The aim is to find the share of Si replaced by C that brings the lattice parameter c of Si (P6_3/mmc) to 5.011 Å, within 0.100 Å. We answer this with r2SCAN in VASP 6.6.1. The available settings are limited to 0, 25, 50, 75 and 100 %.

The first run, at 25 %, gives 5.773 Å.

The value exceeds the target. To find the direction, we run a second calculation at 50 %, which gives 5.047 Å. The search therefore ends after two runs, since the result falls within the tolerance.